This section searches 8 germanium vacancies for one whose defect formation energy is 9.03 eV, within 0.30 eV. Each candidate is calculated in turn with PBE in VASP.

Earlier calculations give the following outward shift of the neighbours for each of the candidates.

```
candidate  crystal structure                                      defect  mean outward shift of neighbours (Å)
Pt4Si3Ge3              P-6m2  Ge vacancy (6-fold site), cell of 29 atoms                                 0.024
ZnCdGe2O6                 R3  Ge vacancy (site 1 of 2), cell of 39 atoms                                 0.368
GeSnO4                Pmn2_1                Ge vacancy, cell of 23 atoms                                 0.146
SiGeN2O                   Cm                Ge vacancy, cell of 29 atoms                                −0.003
ZrHfGe2O8                I-4  Ge vacancy (site 1 of 2), cell of 23 atoms                                 0.181
Ge3N4                   P31c  Ge vacancy (site 2 of 2), cell of 27 atoms                                 0.047
WSiGe                   I4mm                Ge vacancy, cell of 26 atoms                                −0.036
Zr3Ag4Ge2              P-62m                Ge vacancy, cell of 26 atoms                                −0.072
```

In earlier results for germanium vacancies, a higher defect formation energy is mostly found together with a larger outward shift of the neighbours. This helps in picking the next candidate. For the first candidate, the Ge vacancy in GeSnO4, the calculated defect formation energy is 10.81 eV. The result is too high. Turning to a smaller outward shift of the neighbours, the next candidate is the Ge vacancy in Pt4Si3Ge3 (0.024 Å), which gives 1.14 eV. This is below the target, and the Ge vacancy in Ge3N4 is chosen next for its larger outward shift of the neighbours of 0.047 Å. It yields 8.92 eV. This is the crystal sought, since its result meets the target of 9.03 eV.